Calculations with PBEsol in GPAW are used to identify which of 12 crystals of space group I-4m2 has a maximum zone-centre phonon frequency without LO shift of 278.21 cm⁻¹, within 10.00 cm⁻¹. The candidates are treated one at a time. The table below gives, for each candidate, the mean nearest-neighbour distance from earlier calculations.

<table>
<tr><th>candidate</th><th>mean nearest-neighbour distance (Å)</th></tr>
<tr><td>Si4GeSn</td><td>2.42</td></tr>
<tr><td>Cd2HgS3</td><td>2.52</td></tr>
<tr><td>Cd3SeS2</td><td>2.54</td></tr>
<tr><td>Zn3TeS2</td><td>2.39</td></tr>
<tr><td>Cd2HgSe3</td><td>2.64</td></tr>
<tr><td>Hg3Te2S</td><td>2.70</td></tr>
<tr><td>In2BP3</td><td>2.30</td></tr>
<tr><td>Cd2HgTe3</td><td>2.80</td></tr>
<tr><td>Cd2PbSe3</td><td>2.69</td></tr>
<tr><td>In3Sb2As</td><td>2.73</td></tr>
<tr><td>Si5Sn</td><td>2.41</td></tr>
<tr><td>GaSb</td><td>2.83</td></tr>
</table>

Among crystals of space group I-4m2, a larger mean nearest-neighbour distance has mostly gone with a lower maximum zone-centre phonon frequency without LO shift in earlier results, and the search makes use of this.

1. The first candidate is Hg3Te2S, whose maximum zone-centre phonon frequency without LO shift comes out as 212.99 cm⁻¹.
2. Since the value is too low, a candidate with a smaller mean nearest-neighbour distance follows, namely Cd2HgSe3 with 2.64 Å. The calculation gives 182.47 cm⁻¹.
3. For Cd2HgSe3, the result deviates further from the target, which the rule of thumb does not predict. Factors other than the mean nearest-neighbour distance evidently contribute, and the search continues. As the value falls short of the target, the next candidate is chosen with a smaller mean nearest-neighbour distance. This is Cd2HgS3 (2.52 Å), which yields 282.12 cm⁻¹.

The search is complete, since this crystal meets the target, 278.21 cm⁻¹.